**Setting the lattice parameter a of AlInO3 (R32) through the share of O replaced by S**

For AlInO3 (R32), find the share of O replaced by S that gives a lattice parameter a of 5.227 Å, within 0.060 Å. Method PBEsol, program unnamed. The settings are limited to 0, 66.7, 83.3 and 100 %.

The first setting, 66.7 %, gives 5.945 Å. Too high, and the direction is not yet known, so a second run at 100 %: 6.317 Å. A straight line through the last two results points to about 2 %. 0 % is the nearest setting and gives 5.189 Å. This is within tolerance, and the search ends after three runs.

All runs above are tabulated here in order of execution.

| share replaced (%) | a (Å) |
|---|---|
| 66.7 | 5.945 |
| 100 | 6.317 |
| 0 | 5.189 |